This search seeks the shear strain between [0001] and [1-100] for which NbCo4W (P-6m2) has a mean nearest-neighbour distance of 2.446 Å, with a tolerance of 0.001 Å. Each run is a PBEsol calculation performed in VASP 6.6.1. Calculations are available only at the following settings: 0, +1.2, +2.4 and +3.6 %.

The first run, at +1.2 %, gives 2.440 Å. The result lies below the target. To establish which way to proceed, the calculation is repeated at +3.6 %, with the result 2.429 Å. The last two results, joined by a straight line, point to about −0.1 %. Calculation at the nearest available setting, 0 %, returns 2.446 Å. With this result inside the tolerance, the search is complete after three runs.